Here we go through 12 sheets that contain sulfur, calculating the electron affinity of one at a time with PBEsol in GPAW, until one reaches 4.837 eV within 0.080 eV. Before these calculations, all structures had been relaxed with PBE.

Earlier calculations give the band gap for every candidate, as listed here.

\begin{tabular}{lr}
\hline
candidate & band gap (eV) \\
\hline
As4SeS5 & 2.246 \\
ZrHfSe2S2 & 0.680 \\
InBiS3 & 1.655 \\
Ge4Te3S & 0.907 \\
MnBiSbS4 & 0.512 \\
ZrSn2S6 & 0.873 \\
BaBiS2F & 0.885 \\
Ga3Se2S & 1.912 \\
BaCaBi2S4F2 & 0.839 \\
Pb4S3O & 0.954 \\
Bi4Se3S3 & 0.830 \\
CaBiS2F & 0.887 \\
\hline
\end{tabular}

For sheets that contain sulfur, earlier results suggest that as the band gap rises, the electron affinity tends to fall. That helps in choosing which candidate to try. We start with Pb4S3O, which gives 3.009 eV. We need a higher value, so we choose MnBiSbS4 with its smaller band gap of 0.512 eV. It gives 4.878 eV. The search ends here, since this crystal is the one sought.